## Finding the share of Ru replaced by Ir that gives Ru3WO8 (P2/m) the wanted lattice parameter a

The lattice parameter a of Ru3WO8 (P2/m) depends on the share of Ru replaced by Ir. Target: 4.576 Å, tolerance 0.001 Å. Each run is a PET-OMat-S calculation in UPET 0.3.1. The run grid is fixed at 0, 33.3, 66.7 and 100 %. Points between these settings cannot be run.

The first run is at 33.3 %. It gives 4.584 Å.

That is too high. One run does not show which way to go, so a second run is made at 100 %. It gives 4.602 Å.

By a straight line through the last two results, the target lies at about 4 %. Closest setting: 0 %. It gives 4.576 Å.

This is within the tolerance. The search ends after three runs.